The question is which of 13 point defects in crystals that contain oxygen has a change in volume per atom of 1.1 %, within 0.2 %. The change in volume per atom was calculated for one candidate at a time, with PET-OMat-S in UPET.

The table below gives the distance to the site's neighbours of the candidates, taken from earlier calculations.

| candidate | crystal structure | defect | mean distance to neighbours (Å) |
|---|---|---|---|
| WO3 | ReO3 type | N-doped, cell of 32 atoms | 1.912 |
| SnO2 | Pbcn | Cd-doped, cell of 24 atoms | 2.235 |
| Li2VAlO4 | P2/m | Hg-doped, cell of 32 atoms | 2.315 |
| Gd2O3 | Ia-3 | Y-doped, cell of 40 atoms | 2.307 |
| Y2Si2O7 | C2/m | B-doped, cell of 33 atoms | 1.506 |
| GaAgO2 | Pna2_1 | Se-doped, cell of 32 atoms | 2.413 |
| Ca4ZnO5 | I4/m | 25% Ga | 2.420 |
| CuRhO2 | R-3m | Zn-doped, cell of 28 atoms | 1.930 |
| LiTaO3 | R3c | Fe-doped, cell of 40 atoms | 2.183 |
| MgSiO3 | C2/m | 25% Sb | 2.411 |
| AlGaAg2O4 | P-3m1 | Si-doped, cell of 32 atoms | 1.859 |
| LiO | P6_3/mmc | Fe-doped, cell of 72 atoms | 2.152 |
| MgZnO2 | Amm2 | Al-doped, cell of 24 atoms | 1.979 |

Earlier results for point defects in crystals that contain oxygen show that those with a larger distance to the site's neighbours mostly also have a larger change in volume per atom, and this is used to guide the choice of candidates.

For the first candidate, N-doped WO3, the change in volume per atom comes out as 0.4 %. Since the result is below the target, I chose a crystal with a larger distance to the site's neighbours, namely Al-doped MgZnO2 (1.979 Å), which gave 1.0 %. The result agrees with 1.1 %, which identifies this crystal as the one sought.